Which biaxial strain in the (100) plane gives IrRu3 (Imm2) a volume per atom of 13.353 Å³, within 0.030 Å³? Runs with PBEsol in VASP are carried out until this is settled. Runs are available at -1.6, -0.8, 0, +0.8 and +1.6 % and at no other settings.

We begin at 0 % and obtain 13.494 Å³. Because the current value is too high and stretching a crystal usually gives it more volume, the setting is moved accordingly. The run at −0.8 % gives 13.349 Å³. Since this is within the tolerance, the search is complete.